# Workflow record: density of TiIr2WO8 (Cmm2) controlled by biaxial strain in the (100) plane

For TiIr2WO8 (Cmm2), the biaxial strain in the (100) plane was sought at which the density equalled 9.218 g/cm³ to within 0.010 g/cm³. The runs used PET-OMat-S in UPET. Calculations could be carried out only at -1, -0.5, 0, +0.5 and +1 %.

The search began at 0 %, which gave 9.144 g/cm³.

At this point the result was too low. It is known that stretching a crystal usually lowers its density. The search therefore moved to −1 %, which gave 9.293 g/cm³.

From the last two runs, a linear estimate placed the target near −0.50 %. The nearest available setting, −0.5 %, gave 9.219 g/cm³.

This was within the tolerance of the target, and the search ended after three runs.

For reference, the runs described above are listed below in the order in which they were made.

| strain (%) | density (g/cm³) |
|---|---|
| 0 | 9.144 |
| −1 | 9.293 |
| −0.5 | 9.219 |